Looking through films that contain zinc to match a required work function

The question was which of 11 films that contain zinc would reach a work function of 4.72 eV, to within 0.04 eV. To answer it, the work function was calculated for one candidate after another with PBE, using GPAW 26.7.0.

From earlier calculations, the mean nearest-neighbour distance of every candidate was already known. These values are listed below.

| candidate | crystal structure | film | mean nearest-neighbour distance (Å) |
|---|---|---|---|
| Ti2ZnSi(110) | Pmmm | 4.5 Å | 2.64 |
| ZnNi2Cu(110) | Heusler | 8.1 Å | 2.46 |
| ZnCu(110) | CsCl type | 12.5 Å | 2.57 |
| MgZn(001) | C2/m | 4.6 Å | 2.78 |
| ZnGa8Pt(010) | C222 | 5.8 Å | 2.60 |
| ZnAl2(0001) | – | 7 Å, Al at the surface | 2.63 |
| Mg3Zn5Cd2(100) | – | 8 Å, Cd at the surface | 2.76 |
| ZnCu2(100) | C2/m | 11.8 Å | 2.55 |
| ZnCuSeS(11-20) | P3m1 | 7.6 Å | 2.29 |
| ZnAuGe2(100) | Pmn2_1 | 4.0 Å | 2.56 |
| ZnRh2Bi(10-10) | – | 7 Å, Zn at the surface | 2.61 |

The choice was guided by earlier results for films that contain zinc, in which a larger mean nearest-neighbour distance was mostly found together with a smaller work function.

1. For the first candidate, ZnGa8Pt(010), the work function was 4.01 eV.
2. Because the result was too low, the search turned to a smaller mean nearest-neighbour distance. ZnNi2Cu(110), with a mean nearest-neighbour distance of 2.46 Å, gave 4.73 eV.

This crystal was therefore the one sought, found after two runs.